The search covers 11 crystals that contain gallium. Goal: a band gap of 0.43 eV, within 0.05 eV. Each candidate is run separately with vdW-DF-cx in SIESTA. Structures come from an earlier relaxation with PBEsol.

Each candidate comes with a known mean atomic mass, as follows:

```
candidate   structure  mean atomic mass (u)
Ti2GaCuS6          R3                    42
GaInS3            R32                    56
MnGaCo2       Heusler                    61
ScGaN2         P4/mmm                    36
Sr2GaSbO6      P4/mcc                    46
Ti2GaCuO6          R3                    32
Al3GaS6           R-3                    34
GaAuRe2        P4/mmm                   160
Al5Ga5C6N2       P3m1                    32
Al2GaInO6          Pm                    33
GaInSbAs         P3m1                    95
```

The choice rests on earlier results for crystals that contain gallium. There, the band gap is mostly smaller where the mean atomic mass is higher.

Starting with Ti2GaCuO6 gives 1.04 eV. To bring the value down, the next candidate has a higher mean atomic mass: MnGaCo2 (61 u). It returns 0.00 eV. Linear estimate from the last two results: a mean atomic mass near 49 u. Of the remaining candidates, Sr2GaSbO6, at 46 u, comes nearest. Result: 1.07 eV. Joining the last two results by a straight line points to a mean atomic mass of roughly 55 u. GaInS3 lies nearest with 56 u and yields 0.41 eV. The search ends with GaInS3, at 0.41 eV, after four runs.